## Screening crystals of space group P3m1 that contain nitrogen for a target effective hole mass

Calculations with PBE in CP2K are used to identify which of 16 crystals of space group P3m1 that contain nitrogen has an effective hole mass of 0.660 mₑ, within 0.030 mₑ. The candidates are treated one at a time. The calculations were performed on structures relaxed beforehand with PBEsol.

The table below gives, for each candidate, the minimum direct gap from earlier calculations.

| candidate | minimum direct gap (eV) |
|---|---|
| YScAlN3 | 1.46 |
| Al4GaInN6 | 1.53 |
| GaBPN | 0.53 |
| AlBN2 | 5.05 |
| Y3ScGa4In4N12 | 1.40 |
| Al7GaN8 | 3.51 |
| Y6AlGaN8 | 1.16 |
| Al7BN8 | 4.08 |
| AlGaBN3 | 3.31 |
| Y3Sc2InN6 | 0.98 |
| AlGaB2N4 | 2.97 |
| ScAl5N6 | 3.07 |
| Sc6AlGaN8 | 1.21 |
| AlGa2In3N6 | 0.51 |
| Al2Ga3InN6 | 1.09 |
| YAl3In2N6 | 1.65 |

Within crystals of space group P3m1 that contain nitrogen, earlier results show a larger effective hole mass mostly accompanying a larger minimum direct gap, which guides the selection. A first calculation for AlBN2 yields 0.832 mₑ. With the value too high, Al7GaN8 is chosen next for its smaller minimum direct gap of 3.51 eV. Its result is 0.781 mₑ. This is too high, so a crystal with a smaller minimum direct gap is taken next: AlGaB2N4, whose minimum direct gap is 2.97 eV. It gives 1.088 mₑ. The value obtained for AlGaB2N4 departs from the target rather than approaching it. This shows that the minimum direct gap is not the only relevant factor, and further candidates are considered. As the value exceeds the target, the next candidate is chosen with a smaller minimum direct gap. This is Y3Sc2InN6 (0.98 eV), which yields 0.429 mₑ. A straight line through the last two results puts the target at a minimum direct gap of about 1.68 eV. YAl3In2N6 comes nearest among those left, at 1.65 eV. It gives 0.645 mₑ. This crystal is therefore the one sought, and the search ends.